Matching a desired elastic constant C33 within a set of crystals of four elements

The question here is which of 10 crystals of four elements has an elastic constant C33 of 88.13 GPa, within 20.00 GPa. The elastic constant C33 is calculated with PET-OMat-S in UPET 0.3.1, one candidate at a time.

We begin from the volume per atom of each candidate, known from earlier calculations and shown in the table below.

| candidate | structure | volume per atom (Å³) |
|---|---|---|
| CrCuGe2O6 | R3 | 10.277 |
| Ga2In2Sb3As | R3m | 31.545 |
| CsFeMoP2 | I-4m2 | 23.053 |
| MnFe2Ni8Pt | P4mm | 11.537 |
| ZrVRuN3 | P-6 | 10.842 |
| AlIn6As2N5 | R3m | 18.380 |
| MnGa2SnO6 | P-6m2 | 12.012 |
| Ga2InB3N6 | P3m1 | 9.388 |
| Mg2ZnTeSe2 | P-3m1 | 22.264 |
| AlGaIn2Sb4 | I-4 | 33.146 |

Earlier results for crystals of four elements show that those with a larger volume per atom mostly have a lower elastic constant C33. This guides the choice of the next candidate.

The first candidate is AlIn6As2N5, and its elastic constant C33 comes out as 163.89 GPa. Being above the target, this points to a larger volume per atom, so we try Mg2ZnTeSe2 at 22.264 Å³. It yields 101.08 GPa. This crystal is the one we were looking for, found after two runs.